A screen of zirconium-doped crystals that contain oxygen by change in volume per atom

Here the question is which of 12 zirconium-doped crystals that contain oxygen gives a change in volume per atom of 3.2 %. A deviation of 0.2 % is allowed. The change in volume per atom is calculated candidate by candidate, using r2SCAN in VASP.

For each candidate, the distance to the site's neighbours has already been calculated. The values are collected below.

| candidate | crystal structure | defect | mean distance to neighbours (Å) |
|---|---|---|---|
| ScTaO4 | P2/c | Zr-doped, cell of 24 atoms | 2.122 |
| Y2TaNbO8 | C2 | Zr-doped, cell of 24 atoms | 2.242 |
| Ba2HfTiO6 | Amm2 | Zr-doped, cell of 40 atoms | 2.090 |
| HfSiO4 | Cmmm | Zr-doped, cell of 24 atoms | 2.070 |
| YAlO3 | R32 | Zr-doped, cell of 40 atoms | 2.178 |
| TiNbO4 | Pmma | Zr-doped, cell of 24 atoms | 2.028 |
| HfTiO4 | P2_12_12 | Zr-doped, cell of 24 atoms | 2.097 |
| RuO2 | P4_2/mnm | Zr-doped, cell of 24 atoms | 2.076 |
| BiVO4 | I4_1/a | Zr-doped, cell of 24 atoms | 2.014 |
| ScBiO3 | R3c | Zr-doped, cell of 30 atoms | 2.113 |
| ScTaSiGeO8 | I-4m2 | Zr-doped, cell of 48 atoms | 2.218 |
| Hf2SiGeO8 | I-4 | Zr-doped, cell of 24 atoms | 2.210 |

Earlier results for zirconium-doped crystals that contain oxygen show a trend. Those with a larger distance to the site's neighbours mostly have a smaller change in volume per atom. This guides the choice.

The search begins with Zr-doped Hf2SiGeO8. The change in volume per atom is 0.6 %.

That is too low. So the next crystal should have a smaller distance to the site's neighbours. The choice is Zr-doped RuO2, with a distance to the site's neighbours of 2.076 Å. It gives 3.1 %.

The search ends here. This crystal is the one sought.